The aim of this numerical experiment is to find the biaxial strain in the (001) plane at which the maximum atomic spin moment of La2CoO4 (I4/mmm) reaches 1.332 μB, within 0.010 μB, using PBEsol calculations in VASP. Runs are available at -1, 0, +1 and +2 % and at no other setting.

The first run, at +2 %, gives 1.543 μB. With the first run placed at the outermost setting and its result above the target, every remaining candidate lies on one side. The next step is +1 %, and it gives 1.507 μB.

Since the previous step was in the right direction but too short, we proceed to 0 %, where the result is 1.412 μB. Fitting a straight line to the last two results suggests a setting of about -0.8 %. The run at -1 %, which is closest to this estimate, gives 1.336 μB. The target of 1.332 μB is thus met within the tolerance, which concludes the search.